The aim is to find, among 8 crystals that contain strontium, one whose band gap is 2.622 eV to within 0.100 eV. Each candidate is calculated in turn with r2SCAN, using the unnamed plane-wave code. For each candidate, the formation energy from earlier calculations is as follows.

```
candidate        structure  formation energy (eV/atom)
Ba3Sr2Ta2Nb2O15       P3m1                       −3.26
Sr3SiO                Pnma                       −1.49
SrMgTi2O6            Fm-3m                       −3.10
SrSnS3              P6_3mc                       −1.12
BaSr3H6Se12N2          P-6                       −0.57
BaSrZrHfO6            P2/m                       −3.61
BaSrZrSnO6           F-43m                       −3.04
SrCaCd4Sb4            C2/m                       −0.62
```

Earlier results for crystals that contain strontium show that those with a higher formation energy mostly have a smaller band gap, which helps choose where to look next.

1. We start with Sr3SiO, which gives a band gap of 0.575 eV.
2. Too low a value calls for a lower formation energy. The candidate SrMgTi2O6, with −3.10 eV/atom, is calculated next and gives 2.368 eV.
3. Following a straight line through the two latest results, we aim for a formation energy of about −3.33 eV/atom. That points to Ba3Sr2Ta2Nb2O15 (−3.26 eV/atom), which gives 3.667 eV.

We are closing this search with no hit. Judging by the results so far and the rule we searched by, the formation energy of the wanted crystal should lie between −3.26 eV/atom and −3.10 eV/atom. None of the untried candidates has a formation energy in that interval. The closest was SrMgTi2O6, with 2.368 eV.